**A screen of crystals of space group R3 by density**

We looked among 12 crystals of space group R3 for one whose density came to 4.510 g/cm³, within 0.100 g/cm³, calculating one candidate after another with SevenNet-l3i5 in SevenNet 0.13.0.

For each candidate, the mean atomic mass was known beforehand:

```
candidate	mean atomic mass (u)
LaFe2RuO6	45
Fe2SnPbO6	53
Si3Ge3N8	30
LuGa4In3O12	50
ScIn3O6	49
MgHgGeSnO6	51
ScAl5N6	22
LuGa2InO6	53
AlIn2N3	50
Al3GaO6	25
Ir8Si7Ge	113
ScAlO3	24
```

Earlier results for crystals of space group R3 showed that those with a higher mean atomic mass mostly had a higher density, and this guided the choice. The search began with ScAlO3, which gave 3.744 g/cm³. The value was too low, pointing to a higher mean atomic mass. The next candidate, Al3GaO6 with 25 u, gave 4.519 g/cm³. This was the crystal in question, since its value lay within the tolerance of the target.